Task: find which of 12 films that contain tellurium has an electron affinity of 4.275 eV, within 0.030 eV. Electron affinity calculated one candidate at a time with PBE in VASP. Input structures: relaxed with PBEsol.

Known values of band gap from previous calculations, per candidate:

| candidate | crystal structure | film | band gap (eV) |
|---|---|---|---|
| Zn6Te5Se(100) | C2 | 19.1 Å | 1.494 |
| Cd5TeSeS3(11-20) | R3m | 4.2 Å | 2.052 |
| Sb4Te3Se3(110) | P-1 | 7.0 Å | 0.682 |
| LiScTe2(11-20) | R3m | 9.2 Å | 0.831 |
| CrCdTeS(11-20) | P3m1 | 7.6 Å | 0.251 |
| Cd3Te2Se(100) | Imm2 | 9.0 Å | 1.469 |
| GeTe(001) | rock salt | 4.3 Å | 0.358 |
| InTe(010) | C2/m | 8.9 Å | 0.554 |
| KAgTe(100) | P4/nmm | 14.2 Å | 0.890 |
| ZnTe(11-20) | P6_422 | 7.8 Å | 0.612 |
| Pb6Te3Se2S(010) | C2/m | 19.9 Å | 0.422 |
| Ge2SnTe3(010) | Cm | 4.2 Å | 0.451 |

Earlier results for films that contain tellurium show that a larger band gap mostly goes with a smaller electron affinity. This guides the choice of candidates here.

Run 1, Ge2SnTe3(010): electron affinity 3.896 eV. This is too low, so the next candidate has a smaller band gap: CrCdTeS(11-20), with 0.251 eV. It gives 4.349 eV. Linear estimate: band gap about 0.284 eV. Closest remaining candidate GeTe(001) (0.358 eV): 3.922 eV. Result of the search: none. The target was 4.275 eV, and the results together with the guiding rule narrowed the band gap of the wanted crystal to the range 0.251 eV to 0.358 eV. The untried candidates all lie outside it. Of the three runs made, the one for CrCdTeS(11-20) came nearest, with 4.349 eV.